Here it is shown how one of 9 crystals of space group R3m that contain sulfur can be found with a mean nearest-neighbour distance within 0.02 Å of 2.81 Å. Each calculation is made with LDA in CP2K and covers a single candidate. The following table lists the mean atomic mass of each candidate, which is already known.

| candidate | mean atomic mass (u) |
|---|---|
| Al4TeSe2S | 53 |
| MnCdS2 | 58 |
| Ga4TeSe2S | 75 |
| In4TeSe2S | 97 |
| Cd5Se4S | 91 |
| SnPb4TeS4 | 120 |
| Sc2TeSeS | 66 |
| Ga2SeS | 63 |
| GaS | 51 |

Among crystals of space group R3m that contain sulfur, a higher mean atomic mass has mostly been found together with a larger mean nearest-neighbour distance in earlier results. The search is guided by this rule.

The calculation is first made for MnCdS2, giving 2.39 Å. The result lies below the target. For this reason SnPb4TeS4 is taken next, as its mean atomic mass is higher (120 u). A value of 2.90 Å is obtained. A lower mean atomic mass should bring the value down, so In4TeSe2S is chosen, with 97 u. Its result is 2.65 Å. The search ends without a match. From the results obtained so far and the rule used to guide the search, the wanted crystal is expected to have a mean atomic mass between 97 u and 120 u, but none of the untried candidates falls in that range. The closest result, 2.90 Å, was obtained for SnPb4TeS4.